Let us ask at what thickness of a hydrogen-capped film with (110) faces the minimum direct gap of Si (diamond) equals 1.052 eV, allowing a tolerance of 0.050 eV. The answer comes from calculations with PBE, made in Quantum ESPRESSO 7.5. A word on the structures: they were relaxed with PBEsol before the calculations reported here. Only a discrete set of settings can be examined here, namely 3.8, 5.8, 7.7 and 9.6 Å.

At 3.8 Å, the starting point, the result is 2.139 eV.

A value that is too high at the very edge of the range leaves only one side to search. Of the settings on that side, 7.7 Å comes next. It gives 1.209 eV.

Continuing in the same direction to 9.6 Å, since the last step fell short, we find 1.051 eV.

So 9.6 Å is the setting we sought: it gives 1.051 eV, close enough to 1.052 eV.